### Screening crystals that contain germanium by their minimum direct gap

In this example we search among 9 crystals that contain germanium. The goal is a minimum direct gap of 0.96 eV, within 0.10 eV. We run optB88-vdW calculations in VASP 6.6.1, one candidate after another. All structures had been relaxed in advance. That relaxation used PBE, a different method. Before starting, look at the mean atomic mass. The table gives it for all candidates.

```
candidate	structure	mean atomic mass (u)
GeSnSe2	R3m	87.3
Si4GeSnN8	Pm	29.7
ZrSiGeO6	P2	32.0
ZnGeN2	Pna2_1	41.5
SiGePbO6	P2	44.9
MgGeO3	C2/m	29.0
Si7Ge	Pm	33.7
SiGe	Cm	50.4
SiGeN2O	Cm	28.9
```

Here is a useful pattern from earlier results. Among crystals that contain germanium, the minimum direct gap is mostly smaller when the mean atomic mass is higher. This guides the search. We start with Si4GeSnN8. The calculation gives 2.65 eV. The result is above what we want. We turn to SiGe, which has a higher mean atomic mass of 50.4 u. Its calculation gives 0.92 eV. This crystal is the one we wanted. The search ends after two runs.